### Finding a target maximum zone-centre phonon frequency without LO shift among crystals that contain selenium

Calculations with PET-MAD-S 1.6 in UPET, done one candidate at a time, were used to find which of 12 crystals that contain selenium has a maximum zone-centre phonon frequency without LO shift of 321.07 cm⁻¹, within 6.00 cm⁻¹. Each candidate already has a calculated mean nearest-neighbour distance from earlier work. These are the values:

| candidate | mean nearest-neighbour distance (Å) |
|---|---|
| Zn2Hg2SeS3 (P3m1) | 2.4421 |
| K2ZrWSe6 (P4/mmm) | 2.7305 |
| W2MoSe9 (Cmmm) | 2.4456 |
| LiLaW2Se8 (I-4) | 2.4437 |
| MgPb2SeS2 (Immm) | 2.8136 |
| ZnPbTeSe (P3m1) | 2.6590 |
| In2Cu2Se3S (C2) | 2.3941 |
| TaBiSe4 (I4_1/a) | 2.5170 |
| Zn2SeS (P6_3mc) | 2.3680 |
| GaInSe2 (R3m) | 2.7896 |
| AlInCu2SeS3 (P1) | 2.3221 |
| CdPbTeSe (P3m1) | 2.7888 |

For crystals that contain selenium, previous results show a trend: larger mean nearest-neighbour distance, mostly lower maximum zone-centre phonon frequency without LO shift. The choice of candidates follows it.

Starting with CdPbTeSe, the maximum zone-centre phonon frequency without LO shift comes out as 159.80 cm⁻¹. That is below target. Next is Zn2SeS, with a smaller mean nearest-neighbour distance of 2.3680 Å. Result: 322.38 cm⁻¹. This crystal meets the target within the tolerance. Total: two runs.